The aim is to find the pressure at which the lattice parameter c of Zr2Hf3Ti2Si5 (C2) reaches 5.1421 Å, within 0.0040 Å. Calculations with r2SCAN in VASP are used to answer this. Runs can be carried out at 0, 1.5, 3, 4.5 and 6 GPa, and at no other settings.

The search begins at 0 GPa, where the result is 5.2007 Å. Given that pressure usually shortens the lattice parameters, and that the present value is too high, the setting 3 GPa follows. Its result is 5.1598 Å.

Drawing a straight line through the two most recent results puts the target near 4.3 GPa. The closest setting that can be used, 4.5 GPa, yields 5.1404 Å. Since the target of 5.1421 Å is met within the tolerance, the search stops here.